**Finding a crystal with a required bulk modulus among crystals that contain phosphorus**

In this example we ask which of 10 crystals that contain phosphorus has a bulk modulus of 83.3 GPa, within 1.0 GPa. The bulk modulus is calculated for one candidate at a time, using PBE+D3(BJ) in GPAW.

Before we begin, it is helpful to see the mean nearest-neighbour distance of each candidate. The values in the table come from earlier calculations.

| candidate | structure | mean nearest-neighbour distance (Å) |
|---|---|---|
| Al2GaAs2P | I-4m2 | 2.42 |
| HfPI | P3m1 | 2.68 |
| B4PN3 | P-6m2 | 1.57 |
| CuAsPCl | P3m1 | 2.47 |
| Ga2AsP | P-4m2 | 2.41 |
| InP | rock salt | 2.73 |
| AsP | R3m | 2.43 |
| In3AsP2 | I-4m2 | 2.57 |
| Al3AsP2 | P3m1 | 2.38 |
| GaP | zinc blende | 2.38 |

To choose among the candidates, we can draw on earlier results for crystals that contain phosphorus. In these, crystals with a larger mean nearest-neighbour distance mostly have a lower bulk modulus.

1. We begin with In3AsP2. Its bulk modulus comes out as 62.5 GPa.
2. Since the value is too low, the next candidate should have a smaller mean nearest-neighbour distance. We take Al3AsP2 (2.38 Å) and find 83.2 GPa.

With this result we have found the crystal we were looking for, and no further candidates need to be examined.